We want to know at which strain along [0001] under uniaxial stress the mean nearest-neighbour distance of Mg2SiSnO6 (R3) comes to 1.8895 Å, allowing a deviation of 0.0007 Å. Calculations with PBEsol in VASP give the answer. You may choose only among -3, -1.5, 0, +1.5 and +3 %, since no other settings can be run.

As a starting point, we take 0 %. The result is 1.8824 Å. At this point the value is too low. It is known that stretching a crystal usually moves its atoms apart, so the search moves to +3 %. The result there is 1.8898 Å. That is close enough to 1.8895 Å, and no further runs are needed.